### Which strain along [0001] under uniaxial stress gives GaN (wurtzite) the wanted uniaxial stress

The uniaxial stress of GaN (wurtzite) should come to 5.99 GPa, within 0.60 GPa. The question is which strain along [0001] under uniaxial stress achieves this, and Stillinger-Weber calculations in LAMMPS settle it. The calculations could be run only at -2, -1, +1 and +2 %.

A first run at +1 % returns 3.09 GPa.

The result is too low. Basic physics says that more stretching needs more tensile stress. This makes +2 % the sensible next setting. It returns 6.18 GPa.

That counts as a match for 5.99 GPa. The search stops after two runs.

Interpolating between the calculated points gives about +1.94 % for exactly 5.99 GPa.